Our goal here is a volume per atom of 15.507 Å³ for Zr2NCl (P-6m2), within 0.060 Å³. We vary the biaxial strain in the (0001) plane and calculate each setting with PET-OMat-S in UPET. The settings we can actually compute are -1.2, 0, +1.2 and +2.4 %, and that is the full list.

The first run, at 0 %, gives 15.352 Å³. Right now we are too low. Here the physics helps: stretching a crystal usually gives it more volume. That points us to +1.2 %, which gives 15.672 Å³. Between 0 % and +1.2 % there is no other setting, and the target of 15.507 Å³ lies between their results. Neither is within the tolerance, so we report the closer one, 0 %, with 15.352 Å³. Linear interpolation puts the target at about +0.6 %.